A target effective electron mass among crystals that contain arsenic

This search runs through 11 crystals that contain arsenic, one calculation at a time, until one has an effective electron mass of 0.12 mₑ, within 0.02 mₑ. All calculations use PBE in CP2K. Here is the band gap for each candidate, as found in earlier calculations.

```
candidate,band gap (eV)
Al4As3P (Amm2),1.5
AlGa4As5 (I-4m2),0.4
Al3In2SbAs4 (Cm),0.5
AlIn2AsP2 (P3m1),0.4
Al2GaSb2As (I-4m2),0.3
AlGa4As5 (Cm),0.4
GaAl3As4 (P3m1),1.0
CsKBa4As2Br4 (Imm2),1.1
LiZnAsO4 (I-4),2.9
LiZr2AsO6 (P4/mmm),0.4
AlIn2AsP2 (I-4m2),0.6
```

In earlier results for crystals that contain arsenic, the band gap and the effective electron mass have mostly risen together, so that a larger band gap meant a larger effective electron mass. The search follows this trend.

For AlGa4As5 (Cm), tried first, the effective electron mass is 0.03 mₑ. Since the value falls short, the search moves to AlIn2AsP2 (I-4m2), whose band gap of 0.6 eV is larger. It gives 0.06 mₑ. Joining the last two results with a straight line points to a band gap near 1.0 eV. The closest remaining candidate is GaAl3As4, at 1.0 eV, which yields 0.08 mₑ. A straight line through the last two results puts the target at a band gap of about 1.8 eV. Of the candidates left, Al4As3P comes nearest (1.5 eV), and it gives 0.38 mₑ. A linear estimate from the two latest results suggests a band gap of roughly 1.1 eV. Among those not yet tried, CsKBa4As2Br4 is nearest, with 1.1 eV. Its result is 0.29 mₑ. That is where the search ends without a match. Judging by the results so far and the rule that guided the search, the crystal we are after should have a band gap between 1.0 eV and 1.1 eV, yet none of the candidates not yet tried falls in that range. The closest result, 0.08 mₑ, came from GaAl3As4.